Finding the biaxial strain in the (001) plane that gives Cu3AsSe4 (I-42m) a target volume per atom

The volume per atom of Cu3AsSe4 (I-42m) should come to 20.58 Å³, within 0.02 Å³. I search over the biaxial strain in the (001) plane, with LDA in VASP 6.6.1. The available settings are -1, 0, +1 and +2 %, and nothing in between.

I start at 0 %. It gives 20.46 Å³. So far the result is too low. I know that stretching a crystal usually gives it more volume. That points to +2 %, and there I got 20.70 Å³. A straight line through the last two runs reaches the target at about +1.0 %. The nearest setting available is +1 %, which gives 20.59 Å³. This is close enough to 20.58 Å³. The search ends after three runs.

All runs described above are listed below in the order I made them.

```
strain (%),volume per atom (Å³)
0,20.46
2,20.70
1,20.59
```